**Searching crystals of space group P-43m for a set maximum zone-centre phonon frequency without LO shift**

The task was to find, among 16 crystals of space group P-43m, one whose maximum zone-centre phonon frequency without LO shift was 168.6 cm⁻¹ within 20.0 cm⁻¹. Candidates were calculated one at a time with MACE-MPA-0 in MACE. Earlier calculations had given the mean nearest-neighbour distance for every candidate, as listed below.

| candidate | mean nearest-neighbour distance (Å) |
|---|---|
| Ga4AsN3 | 2.0740 |
| Rb4ZrSe4 | 2.9903 |
| In4AsN3 | 2.2674 |
| Ga3In5Pd4 | 2.7196 |
| In3BN4 | 1.8261 |
| La4MgP4O | 2.3980 |
| Al4AsN3 | 2.0025 |
| Y2Mg3Sb4 | 2.9648 |
| Zr3GeO8 | 1.9854 |
| Na3TaS4 | 2.4878 |
| Cu4SeO | 1.9196 |
| InB3N4 | 1.7164 |
| Ga3In5Au4 | 2.8104 |
| Mg3Cu3As4 | 2.5189 |
| Al4SbAs3 | 2.5075 |
| Si4GeC3 | 1.9982 |

Among crystals of space group P-43m, earlier results had shown that the maximum zone-centre phonon frequency without LO shift was mostly lower where the mean nearest-neighbour distance was larger. We used this to pick candidates. We started with Al4SbAs3, which gave 328.0 cm⁻¹. Since the result was too high, we chose Ga3In5Au4, with a larger mean nearest-neighbour distance of 2.8104 Å. It gave 147.8 cm⁻¹. The linear estimate pointed to a mean nearest-neighbour distance of about 2.7754 Å. Among the remaining candidates, Ga3In5Pd4 was nearest with 2.7196 Å, and it gave 175.4 cm⁻¹. This was the crystal the search had been looking for, found after three runs.